Among 8 crystals of space group P-6m2 that contain oxygen, we look for one whose density of states near the Fermi level is 0.50 states/eV per atom, give or take 0.02 states/eV per atom, using LDA in CP2K 2026.2 to calculate one candidate after another.

From earlier calculations, the volume per atom of each candidate is already known:

| candidate | volume per atom (Å³) |
|---|---|
| ZnAl2GeO6 | 10.0 |
| In2CdSnO6 | 13.4 |
| Zr2PbO3 | 13.9 |
| Ga2CdSnO6 | 12.3 |
| ZnGa2GeO6 | 10.5 |
| Zr2GeO3 | 12.9 |
| GaCuO2 | 11.1 |
| Al2CdSnO6 | 11.9 |

Within crystals of space group P-6m2 that contain oxygen, earlier results link a larger volume per atom to a higher density of states near the Fermi level in most cases. That link steers the choice. First up is ZnGa2GeO6, which gives 0.07 states/eV per atom. The result is too low. Aiming higher, we pick a candidate with a larger volume per atom, namely In2CdSnO6 with 13.4 Å³, and obtain 0.10 states/eV per atom. The value is below the target, so the next choice is Zr2PbO3, with a larger volume per atom of 13.9 Å³, and it gives 0.50 states/eV per atom. This crystal meets the target, and the search stops here.